Effect of strain along the line at right angles to a shortest lattice vector under uniaxial stress on the band gap of MgCdCl4 (single layer)

The strain along the line at right angles to a shortest lattice vector under uniaxial stress at which MgCdCl4 (single layer) attains a band gap of 4.36 eV, within 0.01 eV, is sought through calculations with PBE+SOC in FLEUR. The crystal structures were relaxed beforehand with PBEsol. The runs are restricted to 0, +1, +2 and +4 %.

At +4 % the result is 4.22 eV. With the first run at the end of the range already too low, the remaining candidates lie on one side. Of these, +1 % comes next and gives 4.33 eV. By a straight line through the two latest runs, the target lies at about +0.2 %, so 0 % is next, giving 4.36 eV. As this lies within the tolerance, no further runs are needed. The search took three runs.